I looked for a crystal among 9 sheets that contain indium whose ionisation energy is 5.06 eV, allowing 0.05 eV either way, using PBE in SIESTA on one candidate at a time.

Earlier calculations give the following mean nearest-neighbour distance for the candidates:

| candidate | mean nearest-neighbour distance (Å) |
|---|---|
| TaInP2Br2 | 2.56 |
| GaInSeS | 2.55 |
| GaIn3Te4 | 2.78 |
| InI | 3.26 |
| InCl | 2.89 |
| NbInS4 | 2.51 |
| InBr | 3.05 |
| InClO | 2.32 |
| In2Se3 | 2.76 |

For sheets that contain indium, earlier results suggest that the ionisation energy is mostly lower when the mean nearest-neighbour distance is larger. I pick the next candidate with this in mind. My first calculation is for In2Se3. The result is 6.20 eV. Too high, so I move to a larger mean nearest-neighbour distance and pick InBr (3.05 Å). The result is 4.89 eV. That is too low, so I take a crystal with a smaller mean nearest-neighbour distance: InCl, with 2.89 Å. It gives 5.05 eV. This is the crystal I was looking for.